Using EAM in LAMMPS, I searched for the biaxial strain in the (10-10) plane at which Ti (hcp) has a volume per atom of 17.45 Å³, to within 0.04 Å³. The available runs cover -2.4, -1.2, 0, +1.2 and +2.4 % and nothing in between.

At +2.4 % the result is 18.11 Å³.

At this point the value was too high, and it is known that stretching a crystal usually gives it more volume. Following that, I tried +1.2 %, which gave 17.89 Å³.

By a linear estimate from the last two runs, the target lies near -1.2 %. I run the closest available setting, -1.2 %, and get 17.45 Å³.

That is within the tolerance, so I ended the search here after three runs.